### Finding the biaxial strain in the (110) plane that gives SnO2 (rutile) a target density

To find the biaxial strain in the (110) plane that brings the density of SnO2 (rutile) to 6.78 g/cm³ (within 0.03 g/cm³), I ran a series of PBEsol calculations in VASP. I can only run the calculations at 0, +1.2, +2.4 and +3.6 %, so the answer has to come from one of those settings.

At +3.6 % the first calculation gives 6.45 g/cm³. The result so far is too low, and stretching a crystal usually lowers its density. That points to +1.2 %, and the run there gave 6.70 g/cm³. The straight line through the last two results hits the target around +0.4 %. The closest setting is 0 %, and that gives 6.83 g/cm³. Neither 0 % nor +1.2 % is within the tolerance, although 6.78 g/cm³ lies between their results and there is no setting in between. 0 % is the closest, giving 6.83 g/cm³. Linear interpolation gives about +0.5 % for the target.

I've put every run from above into the table below, in chronological order.

```
strain (%)	density (g/cm³)
3.6	6.45
1.2	6.70
0	6.83
```